So for SiC (wurtzite), we're looking for the biaxial strain in the (10-10) plane where the mean nearest-neighbour distance comes out at 1.876 Å, within 0.001 Å. The runs are PBEsol, done in VASP 6.6.1. We can't pick any setting we like. We can run at -1.5, -0.75, 0, +0.75 and +1.5 %, and only there.

The first run is at 0 %, and it gives 1.884 Å. Right now we are too high. Here is the physics: stretching a crystal usually moves its atoms apart. That points to −1.5 %. The result is 1.868 Å. A linear estimate from the last two runs says about −0.75 %. Closest available is −0.75 %. It gives 1.876 Å. This one is within the tolerance. So we are finished. It took three runs.